# The effective electron mass of crystals of three elements and the choice of a crystal

Which of 11 crystals of three elements reaches an effective electron mass of 0.170 mₑ, within 0.030 mₑ, is settled by calculation. With vdW-DF-C09 in SIESTA, the candidates are treated one at a time. The crystal structures had been relaxed beforehand with another method, r2SCAN. Earlier calculations give the band gap of every candidate. These values are collected in the following table.

| candidate | structure | band gap (eV) |
|---|---|---|
| Zr3HfO8 | Pmmm | 3.42 |
| Mg3Hf2O7 | Cmc2_1 | 4.52 |
| LaLuO3 | P3m1 | 3.97 |
| HfSn3O8 | Pmmm | 1.41 |
| K3SiF7 | P4/mbm | 6.29 |
| GeSn3O8 | Immm | 0.72 |
| ZrHf3O8 | P-4m2 | 4.30 |
| HfGe2N4 | spinel | 2.32 |
| Cd3Se2S | Cm | 0.69 |
| MgZnSe2 | P3m1 | 1.79 |
| Al3InAs4 | Amm2 | 1.25 |

Within crystals of three elements, earlier results show a larger band gap mostly paired with a larger effective electron mass, and this is what guides the choice here.

First we calculate HfGe2N4, which gives 0.658 mₑ. Since the value is too high, the next candidate is Cd3Se2S, with a smaller band gap of 0.69 eV. Its result is 0.076 mₑ. A straight line through the last two points meets the target at a band gap of about 0.95 eV. The nearest candidate left, GeSn3O8 with 0.72 eV, gives 0.170 mₑ. This crystal satisfies the search, which ends here after three runs.